**Choosing pressure to set the elastic constant C11 of La2SO2 (P-3m1)**

At which pressure does the elastic constant C11 of La2SO2 (P-3m1) reach 253.99 GPa, within 4.00 GPa? I answer this with PBEsol calculations in VASP 6.6.1. Runs are available at 0, 4, 8 and 16 GPa and at no other settings.

Starting at 4 GPa, I get 197.28 GPa.

This is too low. A single run does not tell me the direction, so I add a run at 8 GPa and get 217.80 GPa.

A straight line through the last two runs reaches the target at about 15.1 GPa. The nearest available setting is 16 GPa, which gives 255.04 GPa.

That is within the tolerance, so the search ends here.